Calculations with MACE-MPA-0, run in MACE, were used to find the pressure that brings the mean nearest-neighbour distance of TaNbO4 (Cmmm) to 2.0196 Å, allowing a deviation of 0.0020 Å. For this question the available runs cover 0, 2.5, 5 and 10 GPa only.

The search begins at 10 GPa, where the result is 1.9890 Å. The value so far is too low, and since pressure usually brings the atoms closer together, the next setting to try is 2.5 GPa, which gives 2.0108 Å. A linear estimate from the last two results puts the target near -0.5 GPa, so the next run is at 0 GPa, the closest setting available, and gives 2.0202 Å. This result lies within the tolerance, and the search ends.

The runs described above are listed in the table below in the order in which they were made.

```
pressure (GPa)  mean nearest-neighbour distance (Å)
10                                           1.9890
2.5                                          2.0108
0                                            2.0202
```